Our question: among 15 crystals that contain selenium, which one has a band gap of 2.588 eV, to within 0.100 eV? Each candidate is calculated separately with MGGAC in VASP. The structures used here were relaxed beforehand with r2SCAN, another method. Here is the mean atomic mass of each candidate, known before the search begins.

| candidate | structure | mean atomic mass (u) |
|---|---|---|
| Hg2Pb2TeSe3 | Fmm2 | 147.51 |
| Bi2Se3 | R-3m | 130.97 |
| Zn2AlAgSe4 | I-42m | 72.69 |
| Pb3Te2Se | I4/mmm | 159.30 |
| HgPbTeSe | Pmm2 | 153.59 |
| BeCd2Se3 | P3m1 | 78.46 |
| RhPSe | P2_13 | 70.95 |
| Mg2GeSnSe6 | R3 | 71.38 |
| Zn2AlAgSe2S2 | Fmm2 | 60.96 |
| Ge3Te2Se | I4/mmm | 92.01 |
| HgPbSe2 | P-4m2 | 141.43 |
| PtSnSe4 | P2/m | 104.95 |
| Zn4BeSe5 | I-4 | 66.54 |
| Al2Au2SeS3 | C2 | 77.88 |
| BeCd4Se5 | I-4 | 85.35 |

Among crystals that contain selenium, earlier results show that the band gap is mostly smaller when the mean atomic mass is higher. This guides our choice of candidate. The first candidate is Ge3Te2Se, and its band gap comes out as 0.170 eV. Too low. The next candidate should have a lower mean atomic mass, so we take Zn2AlAgSe2S2, at 60.96 u, and get 2.561 eV. The search ends with Zn2AlAgSe2S2, at 2.561 eV. That meets the target, and it needed two runs.